# Finding the strain along [11-20] under uniaxial stress that sets the volume per atom of Ga2AsP (R3m)

For Ga2AsP (R3m), the strain along [11-20] under uniaxial stress is adjusted until the volume per atom comes to 21.27 Å³, within 0.02 Å³. The volume per atom is calculated with PET-OMAD-S in UPET. Runs are available only at -2, -1, 0, +1 and +2 %.

The first run, at 0 %, gives 21.38 Å³. The last result was too high. The next setting was chosen on the side indicated by a known effect. That effect is that stretching a crystal usually gives it more volume. With −1 %, the value is 21.26 Å³.

No further runs are needed. The tolerance is met. By interpolation, the setting for exactly 21.27 Å³ is about −0.92 %.